Finding a crystal with a chosen elastic constant C11 among crystals of two elements

The question is which of 8 crystals of two elements has an elastic constant C11 of 122 GPa, within 3 GPa. I calculate the elastic constant C11 for one candidate at a time with optB88-vdW in SIESTA 5.4.2. From earlier calculations I already have the volume per atom for every candidate:

| candidate | structure | volume per atom (Å³) |
|---|---|---|
| FeCl2 | R-3m | 21.0 |
| NiSn | CsCl type | 16.3 |
| HfTe2 | CdI2 type | 31.3 |
| SnS2 | CdI2 type | 23.4 |
| NaBr | rock salt | 26.7 |
| Mg2Sn | antifluorite | 26.3 |
| CdF2 | fluorite | 13.6 |
| HfS2 | CdI2 type | 22.1 |

For crystals of two elements, earlier results show the volume per atom and the elastic constant C11 mostly moving in opposite directions: a larger volume per atom, a lower elastic constant C11. I choose the candidates with this in mind.

I start with NaBr. Its elastic constant C11 comes out as 49 GPa. Too low. The next candidate has a smaller volume per atom: NiSn (16.3 Å³). The result is 158 GPa. Linear estimate from the last two results: the target at a volume per atom near 19.7 Å³. The closest remaining candidate is FeCl2, with 21.0 Å³, and it yields 71 GPa. Search closed without a match. From the results so far and the rule that guided the search, the wanted crystal should have a volume per atom between 16.3 Å³ and 21.0 Å³, but none of the untried candidates falls in that range. The closest result was that of NiSn, at 158 GPa.